Finding the pressure that gives CuI (P4/nmm) the wanted width of the top valence band

This section looks for the pressure that brings the width of the top valence band of CuI (P4/nmm) to 1.26 eV within 0.03 eV. Each run is an r2SCAN+rVV10 calculation in the unnamed plane-wave code. The available settings are -1, 0, 0.3, 0.7, 1.5, 3, 5, 7.5 and 10 GPa. Nothing in between can be computed.

We start at 0 GPa and get 1.14 eV. The value is below the target, but from a single run we cannot tell the direction. A second run at 0.7 GPa gives 1.20 eV.

From the last two runs, a linear estimate puts the target at roughly 1.40 GPa. We run at 1.5 GPa, as close as we can get, and obtain 1.27 eV. The result lies within the tolerance, which completes the search.

All runs from this page are collected below, in the order in which they were done.

```
pressure (GPa)  top valence band width (eV)
0                                      1.14
0.7                                    1.20
1.5                                    1.27
```